In this exercise I search 11 crystals that contain niobium for a formation energy of -0.590 eV/atom, within 0.050 eV/atom, calculating one candidate at a time with PBE+D3(BJ) in GPAW.

The table below lists the volume per atom of each candidate, taken from earlier calculations.

| candidate | structure | volume per atom (Å³) |
|---|---|---|
| NbGaTe4 | P2/m | 26.6 |
| NbS2Cl2 | C2/m | 21.1 |
| NbMnS4 | P-6m2 | 17.1 |
| NbBiSe2S2 | Pm | 24.2 |
| NbWTe2S2 | P3m1 | 21.3 |
| NbW3Se4S4 | P3m1 | 18.8 |
| NbSi2Bi | P6_3mc | 25.6 |
| NbBi2SbI2 | P-6m2 | 28.4 |
| NbMoS4 | P-3m1 | 17.9 |
| TaNbPdSe6 | Cm | 21.2 |
| TaNbW2S8 | P1 | 17.8 |

To pick candidates, I rely on what earlier results show for crystals that contain niobium: those with a larger volume per atom mostly have a higher formation energy.

For TaNbPdSe6, the first candidate, I get a formation energy of -0.684 eV/atom.

I need a higher value, so I go to a crystal with a larger volume per atom. For NbBiSe2S2, with 24.2 Å³, I get -0.618 eV/atom.

That fits -0.590 eV/atom within the tolerance, and the search ends after two runs.